# Finding the strain along [11-20] under uniaxial stress that gives TiMo3N4 (P-6m2) a chosen transverse strain

The aim is to find the strain along [11-20] under uniaxial stress at which TiMo3N4 (P-6m2) has a transverse strain of 0.41 %, within 0.04 %. The runs were made with MACE-MPA-0 in MACE 0.3.16. Runs are possible at -1.6, -0.8, +0.8 and +1.6 %, and not at any setting in between.

The first run, at -0.8 %, gives 0.21 %.

It is known that a crystal that is stretched in one direction usually shrinks across it. As the value obtained so far is too low, the search moves to -1.6 %, and the result there is 0.43 %.

The target, 0.41 %, is reached within the tolerance, so the search ends.

By interpolation between the runs, the setting for exactly 0.41 % is about -1.527 %.